We determine, with PET-OMAD-S in UPET 0.3.1, the biaxial strain in the (10-10) plane at which Ru (hcp) attains a density of 12.902 g/cm³ to within 0.050 g/cm³. Calculations are available only at -3, -1.5, 0, +1.5 and +3 %.

We begin at 0 % and obtain 12.610 g/cm³. Because stretching a crystal usually lowers its density, a value that is too low points to -3 %. It gives 13.120 g/cm³. A straight line through the last two runs reaches the target at about -1.7 %. The nearest available setting, -1.5 %, gives 12.870 g/cm³. The result lies within tolerance, so the search stops after three runs.